At which strain along [1-100] under uniaxial stress does the minimum direct gap of Li2HCl (R-3m) come to 4.096 eV, within 0.008 eV? Calculations with rev-vdW-DF2 in CP2K 2026.2 answer this. Calculations can be carried out for 0, +1, +2 and +3 % only, and at no other setting.

Run 1 at 0 %: 4.159 eV. The first run used an end setting of the range and the result was too high. Only settings on one side remain. The next run uses +1 %, which gives 4.093 eV. The result meets the target of 4.096 eV within tolerance. The search ends after two runs. Interpolating between the runs places the exact value of 4.096 eV near +0.95 %.